### Selection among crystals of four elements by band gap

One of 10 crystals of four elements is to be identified whose band gap comes to 3.76 eV, within 0.20 eV. The candidates are calculated in turn with PBEsol in SIESTA 5.4.2. Structural relaxation preceded the calculations and was carried out with r2SCAN. The table below gives the known mean atomic mass of every candidate.

```
candidate,structure,mean atomic mass (u)
NaLaTi2O6,P4/mmm,35.36
La2MnAlSe6,Fm-3m,83.36
Zr3Ti3C2N4,Pmm2,41.44
CdCu2SnSe4,I-42m,84.26
CaZr2PbO6,Pmm2,52.57
ZrHf2SiO8,C222,50.36
LuTa2InO8,P2,64.97
MgGeSbAs,I2_12_12_1,73.40
NaMgBO3,C2/c,17.68
Ga2InBAs4,Pm,70.60
```

Among crystals of four elements, a higher mean atomic mass has mostly gone with a smaller band gap in earlier results, and the choice is made accordingly.

The search begins with LuTa2InO8. Its band gap is 3.49 eV. Since the value is too low, the search moves to a lower mean atomic mass and takes CaZr2PbO6 (52.57 u), which yields 3.21 eV. The result for CaZr2PbO6 moved away from the target, contrary to the rule of thumb, so the mean atomic mass alone does not determine the outcome. The search continues. Being below the target, the result points to a crystal with a lower mean atomic mass. For Zr3Ti3C2N4, with 41.44 u, the calculation gives 0.00 eV. The rule of thumb fails for Zr3Ti3C2N4, whose result moved away from the target. Factors other than the mean atomic mass evidently contribute, and further candidates are examined. Being below the target, the result points to a crystal with a lower mean atomic mass. For NaMgBO3, with 17.68 u, the calculation gives 3.81 eV. Since this crystal matches the target of 3.76 eV, the search concludes with it.